Runs with PET-OMAD-S in UPET 0.3.1 are to find the biaxial strain in the (0001) plane at which the volume per atom of ZnO (wurtzite) is 11.77 Å³, within 0.01 Å³. The settings are limited to -1.5, -1, -0.5 and 0 %.

First run at 0 %: 11.81 Å³.

Stretching a crystal usually gives it more volume. With the value too high, this points to -0.5 %, which gives 11.75 Å³. The search ends with no setting in tolerance. The results for the neighbouring settings -0.5 % and 0 % bracket the target of 11.77 Å³. -0.5 % comes closest, at 11.75 Å³. Interpolating linearly between them gives about -0.33 %.